## Worked exercise: setting the maximum zone-centre vibration frequency of ScN (rock salt) through the share of Sc replaced by In

Task: find the share of Sc replaced by In that gave ScN (rock salt) a maximum zone-centre vibration frequency of 529 cm⁻¹, to within 3 cm⁻¹. The calculations were done with PBE in the unnamed code. Runs could be carried out only at 0, 25, 50, 75 and 100 %, so the search was restricted to these settings.

The first run, at 50 %, gave 493 cm⁻¹. Too low, but one run alone did not reveal which way to move. A run at 100 % followed and gave 454 cm⁻¹. Treating the last two results as lying on a straight line gave an estimate of about 4 %, so the next run was made at 0 %, yielding 527 cm⁻¹. The result was close enough to 529 cm⁻¹, within the tolerance, and the search stopped here.

The table below lists every run described above, in the order in which it was carried out.

| share replaced (%) | max. vibration at Γ (cm⁻¹) |
|---|---|
| 50 | 493 |
| 100 | 454 |
| 0 | 527 |